Target volume per atom for SrTiO3 (cubic perovskite): scan of strain along [111] under uniaxial stress

The volume per atom of SrTiO3 (cubic perovskite) is to reach 11.81 Å³ within 0.01 Å³. The strain along [111] under uniaxial stress needed is found by calculations with PBEsol in GPAW. Only the settings -1.6, -0.8, 0, +0.8 and +1.6 % are available for runs.

Run 1 at 0 %: 11.85 Å³. As stretching a crystal usually gives it more volume, a value that is too high points to -0.8 %. That run gives 11.81 Å³. The search is complete after two runs, as this result lies within tolerance.